At what thickness of a film with (001) faces does GaPd2 (Pnma) reach a mean nearest-neighbour distance of 2.5067 Å, within 0.0010 Å? I addressed this with a series of PET-OMAD-S calculations in UPET 0.3.1. Calculations can be carried out only at the following settings: 3.9, 7.8, 11.7 and 15.6 Å.

The first run, at 15.6 Å, gave 2.5196 Å. Starting from an extreme setting gave a value that was too high. With every remaining setting on one side, 7.8 Å was tried next, and the result was 2.5061 Å. With this value inside the tolerance, I stopped the search after two runs in total.